## Search over biaxial strain in the (100) plane for a set volume per atom of Nb3Ga3N8 (Pm)

At what biaxial strain in the (100) plane does the volume per atom of Nb3Ga3N8 (Pm) reach 13.75 Å³, within 0.03 Å³? To be settled by PET-MAD-S 1.6 calculations in UPET 0.3.1. Possible settings for the runs: -2, -1, 0, +1 and +2 % only.

The first calculation, at 0 %, comes out at 13.89 Å³.

-1 % next, because the value is too high and stretching a crystal usually gives it more volume. Result: 13.77 Å³.

Inside the tolerance, so search finished. Total: two runs.